**SiC (zinc blende): biaxial strain in the (001) plane required for a target band gap**

The aim is the biaxial strain in the (001) plane that brings the band gap of SiC (zinc blende) to 2.80 eV, within 0.01 eV. Calculations with PBE0 in Quantum ESPRESSO 7.5 answer this. Structural relaxation was carried out beforehand with PBEsol. Runs exist for 0, +0.5, +1 and +1.5 % and for no other setting.

At +1.5 %, the first run yields 2.72 eV. The value from the first run, made at an extreme setting, is below the target. The search therefore moves to the settings on one side, starting with +0.5 %, which gives 2.89 eV. A straight line through the last two runs reaches the target at about +1.03 %. The nearest available setting, +1 %, gives 2.80 eV. The result matches the target of 2.80 eV within tolerance, and no further runs are needed.